Among 12 crystals of four elements, the aim is to find one whose formation energy equals -1.39 eV/atom to within 0.10 eV/atom. Candidates are calculated one after another with PBE in VASP 6.6.1. For each candidate, the mean nearest-neighbour distance is known from earlier calculations and is given below.

| candidate | structure | mean nearest-neighbour distance (Å) |
|---|---|---|
| AlCuAsBr | I2_12_12_1 | 2.388 |
| Mg2ZrHfO6 | I4/m | 2.110 |
| GaInBi2O6 | P-6m2 | 2.118 |
| NaCaAlAs2 | Pmmm | 2.783 |
| TaV4CrO12 | Cmmm | 1.918 |
| CuHgTeS | R3m | 2.457 |
| YTi2TaO8 | I-4m2 | 1.874 |
| YSc2AlN4 | C2/m | 2.207 |
| Ag2Au2TeSe | Amm2 | 2.600 |
| Fe2Co4SiPb | R-3m | 2.383 |
| TiPt2IrSi4 | Pm | 2.454 |
| Nb3Co2NiSi3 | P3m1 | 2.392 |

For crystals of four elements, earlier results indicate that the mean nearest-neighbour distance and the formation energy mostly rise together: a larger mean nearest-neighbour distance tends to accompany a higher formation energy. The choice of candidates follows this. The calculation for NaCaAlAs2, taken first, yields -0.13 eV/atom. This result is too high, so the next candidate has a smaller mean nearest-neighbour distance: CuHgTeS, with 2.457 Å. It gives -0.05 eV/atom. Contrary to the rule of thumb, CuHgTeS lies further from the target than the previous candidate. Other factors besides the mean nearest-neighbour distance evidently matter, and the search goes on. To bring the value down, the next candidate is GaInBi2O6, with a smaller mean nearest-neighbour distance of 2.118 Å. Its result is -1.39 eV/atom. This crystal matches the target -1.39 eV/atom, so the search stops here after three runs.